Target density for WSe2 (P6_3/mmc): search over the share of Se replaced by Te

This section finds the share of Se replaced by Te that gives WSe2 (P6_3/mmc) a density of 8.852 g/cm³. The tolerance is 0.010 g/cm³. rVV10 calculations in the unnamed plane-wave code are used. The choice of setting is limited to 0, 12.5, 62.5, 75 and 100 %.

The first run, at 62.5 %, gives 9.004 g/cm³. This lies above the target. A second setting, 0 %, is tried to find the direction. The result is 8.853 g/cm³. This lies within the tolerance. The search stops here, after two runs.